Using VASP at the PBEsol level, I search for the biaxial strain in the (11-20) plane that brings the strain normal to the plane of Mg2SeS (R-3m) to −1.31 %, with a tolerance of 0.10 %. I could only run calculations at -2.4, -1.2, +1.2 and +2.4 %, so the answer is restricted to these settings.

My first run, at −2.4 %, gives 1.50 %. At this point my result was too high. It is known that a crystal that is stretched in a plane usually gets thinner across it, so the next setting I chose was −1.2 %, and it yielded 0.72 %. Drawing a straight line through the two most recent results, I place the target at about +1.9 %. The calculation at +2.4 %, the closest setting available, yields −1.27 %. This matches the target of −1.31 % within the tolerance, so I stopped the search after three runs.